# CdTe (zinc blende): determination of the pressure that yields a specified bulk modulus

The aim is to find the pressure at which the bulk modulus of CdTe (zinc blende) reaches 55.28 GPa, within 1.00 GPa. This is determined by calculations with PBEsol in VASP 6.6.1. The runs are restricted to the settings 0, 1.5, 3 and 4.5 GPa.

At 1.5 GPa, the first calculation yielded 48.45 GPa. Being below the target, this value calls for a second run to show which way to go. At 0 GPa, 41.50 GPa was obtained. A straight line through the last two runs reaches the target at about 3.0 GPa. The nearest available setting, 3 GPa, gave 55.45 GPa. The target of 55.28 GPa is thereby met within the tolerance, and the search was stopped.